Among 10 crystals that contain bismuth, we look for a bulk modulus of 40 GPa. Anything within 1 GPa will do. The bulk modulus comes from MACE-MPA-0 calculations in MACE, done for one candidate after another. Each candidate's mean nearest-neighbour distance is known from earlier calculations. The table lists them.

| candidate | structure | mean nearest-neighbour distance (Å) |
|---|---|---|
| Ba4NaBi3O | I4/mcm | 2.92 |
| KBiO3 | R-3 | 2.26 |
| Ca2Bi2O5 | P2_1/c | 2.17 |
| PtBi2 | I4/mmm | 3.00 |
| GaIn2Bi2P | I-4m2 | 2.70 |
| Li4InAg2Bi | R3m | 2.85 |
| LiSn2BiO6 | P4/mmm | 2.18 |
| CoBiSO2 | P4mm | 2.13 |
| Th2BiIO2 | P4mm | 2.71 |
| NaZr2BiO6 | C2/m | 2.09 |

We can use a trend seen in crystals that contain bismuth. Those with a larger mean nearest-neighbour distance mostly have a lower bulk modulus.

The first candidate is Ba4NaBi3O. Its bulk modulus comes out at 24 GPa. With the result below the target, the search moved to Th2BiIO2, whose mean nearest-neighbour distance is smaller at 2.71 Å, and obtained 54 GPa. A linear estimate from the last two results points to a mean nearest-neighbour distance near 2.81 Å. The closest remaining candidate is Li4InAg2Bi, with 2.85 Å. Its result is 35 GPa. So far, nothing fits. Our rule, applied to the results, narrows the mean nearest-neighbour distance to the range from 2.71 Å to 2.85 Å. We have no untried crystal in that range. The best we found was Li4InAg2Bi, at 35 GPa.